In this exercise, the mean nearest-neighbour distance of 12 crystals that contain lithium is calculated one candidate at a time, using MACE-MPA-0 in MACE 0.3.16, until one comes within 0.04 Å of 2.21 Å. Each candidate is listed below together with its mean atomic mass, which is known in advance.

| candidate | structure | mean atomic mass (u) |
|---|---|---|
| LiHf2SbO6 | I-42m | 58 |
| LiPTeO6 | Imma | 29 |
| LiHf2BiO6 | Fm-3m | 67 |
| LiBiO3 | R3c | 53 |
| NaLiSb2Se4 | Pmm2 | 74 |
| NaLiTa2O6 | R3 | 49 |
| Li3Ag3SbAs | P3m1 | 68 |
| Li2MnO2 | P-3m1 | 20 |
| Li4Ti2SiGeO10 | P-4m2 | 21 |
| LiC | I4_1/acd | 9 |
| LiTaO3 | C2/c | 47 |
| LiCuSn2 | P-3m1 | 77 |

Previous work on crystals that contain lithium shows that a higher mean atomic mass mostly comes with a larger mean nearest-neighbour distance, which gives us a sensible order in which to try the candidates.

The search begins with LiBiO3, for which the result is 2.03 Å. This is too low, so the next candidate should have a higher mean atomic mass: Li3Ag3SbAs, with 68 u. It gives 2.67 Å. A straight line through the last two results puts the target at a mean atomic mass of about 57 u. Of the remaining candidates, LiHf2SbO6 comes nearest (58 u), and it gives 2.16 Å. The last two results, joined by a straight line, point to a mean atomic mass near 59 u. We therefore try LiHf2BiO6 (67 u), the nearest remaining candidate, and obtain 2.22 Å. The target of 2.21 Å is met within the tolerance, so this is the crystal we wanted.